**Looking for the biaxial strain in its plane that gives SiP (single layer) the wanted minimum direct gap**

This search looks for the biaxial strain in its plane that brings the minimum direct gap of SiP (single layer) to 2.301 eV (tolerance 0.010 eV). Calculations use r2SCAN in VASP 6.6.1. The available settings are limited to -2, -1, 0, +1 and +2 %, and the answer must be sought among these.

First run at 0 %: 2.180 eV.

Too low so far. To see which direction helps, a second run at +2 %: 1.937 eV.

The linear estimate says about -1.0 %. We ran the nearest available setting, -1 %, and got 2.272 eV.

The last step helped but didn't reach the target. Next, -2 %, with 2.297 eV.

That matches 2.301 eV within the tolerance. Search finished.